### Searching crystals that contain silver for a given effective hole mass

Among 13 crystals that contain silver, we look for one with an effective hole mass of 0.638 mₑ, within 0.060 mₑ, calculating each candidate separately with PBE in FLEUR.

The table lists the minimum direct gap of each candidate, taken from earlier calculations.

```
candidate	minimum direct gap (eV)
Ag2BrF (P4/nmm)	1.69
InAgPCl (P3m1)	0.83
YAgO2 (R-3m)	2.17
AlAgTe2 (I-42d)	1.03
TaAgO3 (cubic perovskite)	2.27
TaNbAg2O6 (R3)	2.12
TaNbAg2O6 (R-3)	1.64
LiAg3Br2Cl2 (P4mm)	2.40
Ag3HBr2 (P-3m1)	0.65
Ag3AuCl4 (P-43m)	0.73
RbAgIBr (R3m)	2.17
NaAgIBr (R3m)	1.99
AgBiO2 (R-3m)	2.05
```

Earlier results for crystals that contain silver show that those with a larger minimum direct gap mostly have a larger effective hole mass. This guides the choice of candidates.

The search begins with TaNbAg2O6 (R3). Its effective hole mass is 1.834 mₑ. The result lies above the target. The next candidate therefore has a smaller minimum direct gap: InAgPCl, at 0.83 eV, which gives 0.200 mₑ. A linear estimate from the last two results places the target near a minimum direct gap of 1.18 eV. The closest remaining candidate is AlAgTe2 (1.03 eV), which yields 0.246 mₑ. Since the value is too low, we turn to TaNbAg2O6 (R-3), with a larger minimum direct gap of 1.64 eV. The result is 1.744 mₑ. The search ends here without a match. From the results so far and the rule that guided the search, the wanted crystal should have a minimum direct gap between 1.03 eV and 1.64 eV, but none of the untried candidates falls in that range. The closest result came from AlAgTe2, at 0.246 mₑ.